Which strain along [100] under uniaxial stress gives Al13Os4 (C2/m) a uniaxial stress of −1.65 GPa, within 0.30 GPa? Each run is a PET-OMat-S calculation in UPET. The available settings are -1.5, -0.75, +0.75 and +1.5 %, and no runs can be made at other values.

The first run, at +0.75 %, gives 1.41 GPa. Current value: too high. It is known that more stretching needs more tensile stress. This points to −1.5 % as the next setting, and it gives −3.12 GPa. From a linear estimate, the target lies at about −0.77 %. Running the nearest setting, −0.75 %: −1.52 GPa. This is within the tolerance, so the search ends.